The aim is to identify the biaxial strain in the (001) plane for which the mean nearest-neighbour distance of CdTe (zinc blende) equals 2.8324 Å to within 0.0020 Å. This is addressed by calculations with LAMMPS 22 Jul 2025 at the Stillinger-Weber level. Runs can be carried out at -1.5, 0, +1.5 and +3 % and at no other settings.

At 0 %, a value of 2.8174 Å is obtained. The last value was found to be too low. This points to the side of +1.5 %, because stretching a crystal usually moves its atoms apart, and a value of 2.8332 Å was obtained with that setting. The target value, 2.8324 Å, is thus reached within the tolerance, and the search was stopped. The setting that would give exactly 2.8324 Å is estimated by interpolation to be about +1.42 %.